The minimum optical phonon frequency of ScH2 (fluorite) is to be brought to 994.16 cm⁻¹, within 2.00 cm⁻¹, by choice of the biaxial strain in the (001) plane. Runs at several settings are calculated with PBEsol in SIESTA 5.4.2. No settings other than 0, +1, +2 and +3 % are accessible for the runs.

First, 0 % is tried. This gives 1014.01 cm⁻¹. Too high a value was returned by the first run, made at an extreme setting. This left settings on a single side, of which +2 % was taken next. It gave 993.91 cm⁻¹. The target of 994.16 cm⁻¹ is reached within the tolerance. No further settings were tried.